Matching a target Fermi velocity among crystals that contain tungsten

The aim is to find, among 10 crystals that contain tungsten, one with a Fermi velocity of 5.00 ×10⁵ m/s, give or take 0.20 ×10⁵ m/s. Candidates are calculated one by one with r2SCAN in the unnamed code.

For every candidate, earlier calculations provide the mean nearest-neighbour distance, listed below.

```json
[
  {"candidate": "IrRuWMo", "structure": "Pmmm", "mean nearest-neighbour distance (Å)": 2.744},
  {"candidate": "NbW2", "structure": "I4/mmm", "mean nearest-neighbour distance (Å)": 2.758},
  {"candidate": "NiW", "structure": "Pmma", "mean nearest-neighbour distance (Å)": 2.591},
  {"candidate": "TaWN2", "structure": "P-6m2", "mean nearest-neighbour distance (Å)": 2.201},
  {"candidate": "CuRuW2", "structure": "I4/mmm", "mean nearest-neighbour distance (Å)": 2.689},
  {"candidate": "NbWC2", "structure": "Imm2", "mean nearest-neighbour distance (Å)": 2.197},
  {"candidate": "TiWPC", "structure": "R3m", "mean nearest-neighbour distance (Å)": 2.226},
  {"candidate": "WGe", "structure": "WC type", "mean nearest-neighbour distance (Å)": 2.567},
  {"candidate": "NbWMo2", "structure": "P4/mmm", "mean nearest-neighbour distance (Å)": 2.760},
  {"candidate": "Ru2W", "structure": "P-3m1", "mean nearest-neighbour distance (Å)": 2.599}
]
```

The choice is guided by a trend seen earlier for crystals that contain tungsten: those with a larger mean nearest-neighbour distance tend to have a higher Fermi velocity. For the first candidate, NbWMo2, the calculated Fermi velocity is 7.53 ×10⁵ m/s. Too high, so the next pick has a smaller mean nearest-neighbour distance. That is WGe, at 2.567 Å, and it comes out at 5.12 ×10⁵ m/s. This is the crystal we were looking for, found after two runs.